Target: a density of 9.053 g/cm³ for GaAg2 (P-62m), within 0.010 g/cm³, reached by adjusting the biaxial strain in the (0001) plane. Each run is a PBE calculation in GPAW. Calculations are possible at -0.5, 0, +0.5 and +1 % and at no other setting.

The first run is made at 0 %. Result: 9.142 g/cm³.

The value so far is too high. Since stretching a crystal usually lowers its density, +1 % was run next. It gave 9.030 g/cm³.

A run at +0.5 % follows, between 0 % and +1 %, whose results enclose the target. It gives 9.085 g/cm³.

+0.5 % and +1 % are neighbouring settings. The target of 9.053 g/cm³ lies between their results, but neither is within the tolerance. The closest is +1 %, with 9.030 g/cm³. Linear interpolation between the two results puts the target at about +0.79 %.